Using CP2K 2026.2 with LDA, the effective hole mass was computed candidate by candidate to find which of 9 crystals of space group Cm comes to 0.54 mₑ within 0.03 mₑ. For reference, the table below lists the band gap of all candidates, taken from earlier calculations.

```
candidate    band gap (eV)
Al2GaSb2As           0.799
Al5InSb4As2          0.576
Al4SbAs3             1.087
YScIn2N4             1.280
Zn4Te3S              0.600
Al2Ga5InAs8          0.594
MgSnO2               2.384
Al2Ga4As3P3          1.067
Mo2TeSe3             0.692
```

Earlier results for crystals of space group Cm show that those with a larger band gap mostly have a larger effective hole mass. This trend guided the choice of candidates.

The first candidate is Al5InSb4As2, with a calculated effective hole mass of 0.19 mₑ. Below target. Next is YScIn2N4, chosen for its larger band gap (1.280 eV), with the result 0.54 mₑ. The search thus ends with this crystal, which meets the target within the tolerance.